# Finding the pressure that gives ZnO (rock salt) a desired shear modulus

At which pressure does the shear modulus of ZnO (rock salt) come to 76.7 GPa, within a tolerance of 0.7 GPa? To answer this, a series of PET-OMAD-S calculations was run in UPET. Calculations are available only at 0, 3, 6 and 12 GPa, so the answer can be given only in terms of these settings.

The search begins at 0 GPa, where the calculation yields 71.3 GPa. The opening run used a setting at the limit of the range, and its value turned out to be too low. This left only one side of the range open, so the search moved on to 6 GPa, where the value was 80.7 GPa. A straight line through the last two runs reaches the target at about 3.4 GPa. The nearest available setting is 3 GPa, which gives 77.0 GPa. Since this agrees with the target of 76.7 GPa within the tolerance, no further runs are needed.